We search among 11 crystals with the rock-salt structure for a crystal with a longitudinal speed of sound of 11.5 km/s, within 0.2 km/s. We calculate the longitudinal speed of sound for one candidate at a time with PET-OMAD-S in UPET 0.3.1.

We list the mean nearest-neighbour distance of all candidates, taken from earlier calculations, in the table below.

```
candidate  mean nearest-neighbour distance (Å)
NiSe                                      2.45
MgO                                       2.11
GaP                                       2.54
LaAs                                      3.07
TaGe                                      2.60
GeSe                                      2.78
TaN                                       2.19
ScP                                       2.62
AlN                                       2.02
NiS                                       2.32
YP                                        2.80
```

The choice of candidates follows a trend seen in earlier results for crystals with the rock-salt structure. In these, a larger mean nearest-neighbour distance usually comes with a lower longitudinal speed of sound.

The search begins with LaAs, which yields 4.1 km/s.

The value falls short of the target. We therefore choose MgO, whose mean nearest-neighbour distance is smaller at 2.11 Å, and obtain 9.7 km/s.

The result lies below the target, which points to AlN with its smaller mean nearest-neighbour distance of 2.02 Å. It yields 11.6 km/s.

The value matches the target of 11.5 km/s within the tolerance, so this crystal ends the search after three runs.